The task is to find the biaxial strain in the (010) plane that brings the mean nearest-neighbour distance of NiSbTe4 (P2/m) to 2.6788 Å, within 0.0007 Å. Each run is a PBE+D3(BJ) calculation in GPAW. Only the settings -1.6, -0.8, 0, +0.8 and +1.6 % are open to us.

At 0 %, the first run yields 2.6903 Å. At this point the value is too high. A known fact helps here: stretching a crystal usually moves its atoms apart. It points the search toward -1.6 %. The value for -1.6 % is 2.6785 Å. The target was 2.6788 Å. This result lies within the tolerance, so we stop after two runs.